Which of the crystals of space group Cc has the wanted effective hole mass

The task is to find, among 11 crystals of space group Cc, one with an effective hole mass of 1.328 mₑ, give or take 0.100 mₑ. Each candidate is calculated in turn with PBE in VASP.

Earlier calculations already give the minimum direct gap of each candidate. The table below lists them.

| candidate | minimum direct gap (eV) |
|---|---|
| NbBiO5 | 0.688 |
| Mg2HfGeO6 | 3.189 |
| Zr2SiN4 | 2.183 |
| Au2BiSbS4 | 1.588 |
| AlGaInN3 | 1.567 |
| SiGeSnTe6 | 0.473 |
| Ga2Te3 | 0.724 |
| SiGeSnS6 | 1.872 |
| Ti2N2O | 1.457 |
| Mg2VAlO6 | 3.039 |
| B3SbP2 | 1.300 |

In earlier results for crystals of space group Cc, those with a larger minimum direct gap mostly had a larger effective hole mass. This rule shapes which candidate comes next.

1. The first calculation is for Ti2N2O. It yields 1.195 mₑ.
2. That is too low, so the next candidate should have a larger minimum direct gap. The choice is AlGaInN3, whose minimum direct gap is 1.567 eV. It gives 0.443 mₑ.
3. Against expectation, the result for AlGaInN3 drifts away from the target. So the minimum direct gap is only part of the picture. The search carries on. Since the value falls short of the target, SiGeSnS6 follows, with a larger minimum direct gap of 1.872 eV. It yields 1.357 mₑ.

That result is close enough to the target of 1.328 mₑ. The search ends with this crystal.